Which of 12 films that contain silicon has a work function of 4.0 eV, within 0.1 eV? We answer this one candidate at a time. Each calculation uses PBE in SIESTA 5.4.2. The mean nearest-neighbour distance of every candidate is known from earlier calculations. It is shown below.

| candidate | crystal structure | film | mean nearest-neighbour distance (Å) |
|---|---|---|---|
| Ni2SiGe(110) | Pmm2 | 9.1 Å | 2.351 |
| LaIrSi3(100) | I4mm | 4.3 Å | 2.554 |
| RuSi(001) | P2_13 | 4.7 Å | 2.407 |
| NiSi(100) | Pnma | 7.6 Å | 2.299 |
| NiPtSiGe(010) | P2_1/m | 5.4 Å | 2.343 |
| NiPtSi2(110) | – | 9 Å, Ni at the surface | 2.354 |
| ZrCo2Si2(100) | I4/mmm | 5.6 Å | 2.347 |
| Ni2Pd2Si3Ge(010) | – | 11 Å, Ge at the surface | 2.384 |
| SnGeSiC(11-20) | R3m | 5.6 Å | 2.086 |
| Ca3Sc2Si5(001) | – | 10 Å, Sc at the surface | 2.703 |
| PdPtSi2(100) | Pmn2_1 | 3.6 Å | 2.453 |
| TiSi(001) | Pnma | 5.0 Å | 2.489 |

We limit the rule to films that contain silicon. For these, earlier results show that a larger mean nearest-neighbour distance mostly means a smaller work function. The next candidate is chosen accordingly. The search begins with ZrCo2Si2(100). It gives 4.2 eV. The value is too high. We choose RuSi(001), whose mean nearest-neighbour distance is larger, at 2.407 Å. It returns 4.6 eV. RuSi(001) did not behave as expected. Its value moved away from the target. The mean nearest-neighbour distance alone does not decide the result. We continue. Since the value exceeds the target, the next candidate should have a larger mean nearest-neighbour distance. This is LaIrSi3(100), at 2.554 Å, which yields 3.9 eV. This crystal meets the target of 4.0 eV. The search stops here.